**Searching films with (11-20) faces for a wanted surface energy**

Our candidates are 11 films with (11-20) faces. The goal is a surface energy of 0.39 J/m², within 0.05 J/m². Each calculation uses SevenNet-l3i5+D3(BJ) in SevenNet 0.13.0 and covers one crystal. Here is the mean nearest-neighbour distance of each candidate, as found in earlier calculations.

| candidate | crystal structure | film | mean nearest-neighbour distance (Å) |
|---|---|---|---|
| GaInS3(11-20) | R3c | 9.5 Å | 2.33 |
| MgCdSeS(11-20) | R3m | 8.4 Å | 2.46 |
| Al2In3As3P2(11-20) | R3m | 8.3 Å | 2.47 |
| YAlO3(11-20) | R-3c | 7.9 Å | 1.94 |
| ScInCdO4(11-20) | R3m | 8.5 Å | 2.10 |
| KSrCO3F(11-20) | P-6m2 | 7.8 Å | 1.83 |
| ZnCd2Te3(11-20) | P3m1 | 6.9 Å | 2.71 |
| Li2TaNbO6(11-20) | R-3 | 5.2 Å | 1.89 |
| MgSiO3(11-20) | R3c | 7.3 Å | 1.73 |
| Al2O3(11-20) | R-3 | 4.8 Å | 1.75 |
| GaP(11-20) | wurtzite | 7.6 Å | 2.33 |

Earlier results give us a rule of thumb for films with (11-20) faces. When the mean nearest-neighbour distance is larger, the surface energy is mostly lower. This guides which candidate we try. Our first calculation is for GaP(11-20). It gives 0.91 J/m². This is too high, so we go to a crystal with a larger mean nearest-neighbour distance. That is ZnCd2Te3(11-20), with 2.71 Å. Its result is 0.37 J/m². That is close enough to 0.39 J/m². This crystal is the one we wanted.